# Finding a given Young's modulus among crystals that contain magnesium

The task is to find, among 11 crystals that contain magnesium, one with a Young's modulus of 127.5 GPa, within 10.0 GPa. Candidates are calculated one by one with r2SCAN in the unnamed plane-wave code. We start from earlier calculations of the formation energy. The table gives it for every candidate.

```
candidate	formation energy (eV/atom)
Y3MgN (Pm-3m)	-0.8498
MgTiO3 (R-3)	-3.2439
MgZn3O4 (P3m1)	-1.9404
Mg2Zn3CdO6 (R3)	-1.9563
MgSiO3 (R3c)	-2.8515
Mg2ZnCd2HgTe6 (C2)	-0.6611
MgB2 (P6/mmm)	-0.1812
MgSn2Sb2 (R-3m)	-0.1130
Mg2ZnAg (Heusler)	-0.1345
MgHgTe2 (R3m)	-0.6195
MgSiAs2 (I-42d)	-0.4274
```

Earlier work on crystals that contain magnesium links formation energy to Young's modulus. A higher formation energy mostly comes with a lower Young's modulus. The choice of candidates follows this.

1. For the first candidate, MgSiO3, the Young's modulus is 385.2 GPa.
2. Above target. We move to a higher formation energy and calculate MgSiAs2, at −0.4274 eV/atom. This gives 83.3 GPa.
3. The last two results, joined by a straight line, suggest a formation energy of about −0.7823 eV/atom. Next is Y3MgN, whose formation energy of −0.8498 eV/atom comes nearest. It gives 125.2 GPa.

This crystal meets the target. No further candidates are needed.